The task is to pick, from 14 crystals of space group I-42d, the one whose band gap is 1.4 eV within 0.2 eV. We work through the candidates one by one, using HSE06 in the unnamed code. Before these calculations, the crystal structures had been relaxed with a different method, r2SCAN. Here is the mean atomic mass of each candidate, known before the search begins.

| candidate | mean atomic mass (u) |
|---|---|
| Sc2GeTe | 73 |
| Sc2SnTe | 84 |
| Tl2GeTe | 152 |
| In2GeTe | 107 |
| LiGaS2 | 35 |
| Mg2TeSe | 64 |
| TiSi3O8 | 22 |
| AlAgSe2 | 73 |
| BeSnSb2 | 93 |
| MgSiP2 | 29 |
| BeGeAs2 | 58 |
| CuPN2 | 31 |
| LiAlO2 | 16 |
| ZnGeAs2 | 72 |

Earlier results tell us something helpful about crystals of space group I-42d: those with a higher mean atomic mass mostly have a smaller band gap. We let this guide the search. Our first calculation is for In2GeTe, with a result of 0.4 eV. Since the value falls short, we look for a lower mean atomic mass. BeSnSb2 has 93 u, and its result is 0.6 eV. From a linear estimate through the last two points, the target lay near a mean atomic mass of 37 u. The nearest candidate left was LiGaS2, with 35 u. Its result was 4.2 eV. If the mean atomic mass and the result were linked by a straight line, the target would sit at about 80 u. We choose Sc2SnTe, whose mean atomic mass of 84 u is closest, and get 0.8 eV. To bring the value up toward the target, we try Sc2GeTe, with a lower mean atomic mass of 73 u. The result is 1.0 eV. A linear estimate from the last two results suggests a mean atomic mass of about 51 u. Among the crystals still left, BeGeAs2 is nearest, at 58 u. Its result is 1.3 eV. We are now close enough to the target of 1.4 eV, and this crystal is the one we wanted.